We look for a crystal with an ionisation energy of 4.81 eV, within 0.04 eV. There are 11 films with (100) faces that contain carbon to choose from. Each candidate is calculated on its own, with PBEsol in GPAW. Earlier calculations give the mean nearest-neighbour distance of each candidate. The table lists them.

```
candidate       crystal structure    film  mean nearest-neighbour distance (Å)
Si3GeC2(100)                 Imm2   7.8 Å                               1.9603
Si5Ge4C(100)                 Imm2   3.7 Å                               2.1442
SiC(100)                     Ama2   8.6 Å                               1.7262
RbC2N3(100)                  Pbcm   8.6 Å                               1.4862
Si3Ge2C(100)                I-4m2   3.6 Å                               2.0869
Si4GeC(100)                  Imm2   3.6 Å                               2.0634
Sr2Li2TeC(100)             Pmn2_1   8.2 Å                               2.4149
Si2GeC(100)                Pmn2_1   8.4 Å                               1.9969
Si2Ge2SnC(100)               Imm2   3.6 Å                               2.1348
Si5Ge3C2(100)                Imm2   3.5 Å                               2.0194
Si5Ge2C3(100)                  C2  15.3 Å                               2.0142
```

This rule holds for films with (100) faces that contain carbon in earlier results: if the mean nearest-neighbour distance is larger, the ionisation energy is mostly lower. It guides the search.

The first candidate is Si3GeC2(100). The calculation gives 5.16 eV. This is too high. So we pick a crystal with a larger mean nearest-neighbour distance: Si4GeC(100), with 2.0634 Å. It gives 4.38 eV. A linear estimate from the last two results gives a mean nearest-neighbour distance of about 2.0066 Å. Among the crystals left, Si5Ge2C3(100) is nearest, at 2.0142 Å. It gives 4.72 eV. The result is too low, so we go to a smaller mean nearest-neighbour distance. The next candidate is Si2GeC(100) (mean nearest-neighbour distance 1.9969 Å). We get 4.82 eV. This matches the target of 4.81 eV. The search ends here.